**Searching crystals that contain indium for a target maximum zone-centre phonon frequency without LO shift**

The target is a maximum zone-centre phonon frequency without LO shift of 232.16 cm⁻¹, within 7.00 cm⁻¹. The candidates are 12 crystals that contain indium. Each is calculated in turn with r2SCAN+D3(BJ) in VASP 6.6.1.

The volume per atom of every candidate is known from earlier calculations. It is shown below.

```
candidate          volume per atom (Å³)
InP (zinc blende)                  25.4
In2TeSe (R3m)                      32.6
In2Te3 (R-3m)                      30.9
GaInS3 (Cmc2_1)                    22.2
GaIn3Se3S (P3m1)                   27.4
GaInO3 (Cmc2_1)                    12.3
InSe (P6_3/mmc)                    29.7
InTe (P6_3/mmc)                    36.1
In3Sb2P (Imm2)                     31.3
In2SeS (P-6m2)                     28.0
InAlSb2 (P-4m2)                    31.7
Ga3InSe4 (P3m1)                    25.6
```

Among crystals that contain indium, a larger volume per atom mostly goes with a lower maximum zone-centre phonon frequency without LO shift. Earlier results show this. We use it to pick the next candidate. First candidate: In2SeS, with a maximum zone-centre phonon frequency without LO shift of 281.20 cm⁻¹. The value is too high. We choose InSe, whose volume per atom is larger, at 29.7 Å³. It returns 229.04 cm⁻¹. That is the crystal we wanted. The search took two runs.